We look for the share of Cd replaced by Mg that brings the electronic permittivity of CdS (wurtzite) to 4.129 (tolerance 0.080), calculating with PBEsol in VASP. Keep in mind that runs are restricted to 16.7, 66.7, 83.3 and 100 %.

The first run, at 16.7 %, gives 5.749. We started at the end of the range, and the result came out too high. That leaves settings on one side only. Next is 83.3 %, which gives 4.385. The linear estimate from the last two runs is about 96 %. The closest available setting is 100 %, and it gives 4.114. Good enough. The search is finished.

Here are the runs from this text, listed in order.

```json
[
  {"share replaced (%)": 16.7, "electronic relative permittivity": 5.749},
  {"share replaced (%)": 83.3, "electronic relative permittivity": 4.385},
  {"share replaced (%)": 100, "electronic relative permittivity": 4.114}
]
```